In this exercise, we look for the pressure at which HfTaN2 (P-6m2) has a lattice parameter a of 3.059 Å, to within 0.002 Å. The calculations use SevenNet-0 in SevenNet 0.13.0. Keep in mind that runs exist for 0, 2, 4, 6 and 8 GPa only.

Starting at 0 GPa, we obtain 3.076 Å. We move to 4 GPa, since the value so far is too high and pressure usually shortens the lattice parameters. This run gives 3.060 Å. That is close enough to the target of 3.059 Å, and we stop after two runs.